Which biaxial strain in the (001) plane gives GaAuSeS (Cm) the wanted strain normal to the plane

The task is to find the biaxial strain in the (001) plane at which GaAuSeS (Cm) has a strain normal to the plane of 0.68 %, to within 0.10 %. The calculations use PBE+D3(BJ) in VASP. The choice of settings is limited to -1, -0.5, +0.5 and +1 %.

Starting at +0.5 % gives -0.61 %. It is known that a crystal that is stretched in a plane usually gets thinner across it. The value so far is too low, so the next run uses -1 %, with a result of 1.42 %.

From the last two runs, a linear estimate gives roughly -0.45 %. The nearest setting is -0.5 %, with a result of 0.68 %. The target is reached at -0.5 %, with 0.68 %. This took three runs.